Calculations with MACE-MPA-0+D3(BJ) in MACE are used to find out at which share of Al replaced by In the mean nearest-neighbour distance of Zn2Al3GaO8 (R-3m) equals 1.94 Å, within 0.01 Å. Only the following settings are available for runs: 0, 33.3, 66.7 and 100 %.

Starting at 100 %, we find 2.05 Å.
The result at the extreme setting exceeds the target, which leaves settings on a single side. Of these, 33.3 % is the next to run, and it returns 1.96 Å.
We moved in the right direction, but not far enough. The next run, at 0 %, gives 1.94 Å.
We have reached the target of 1.94 Å within the tolerance, which ends the search.

It helps to see all the runs together. The table gives them in the order in which they were done.

| share replaced (%) | mean nearest-neighbour distance (Å) |
|---|---|
| 100 | 2.05 |
| 33.3 | 1.96 |
| 0 | 1.94 |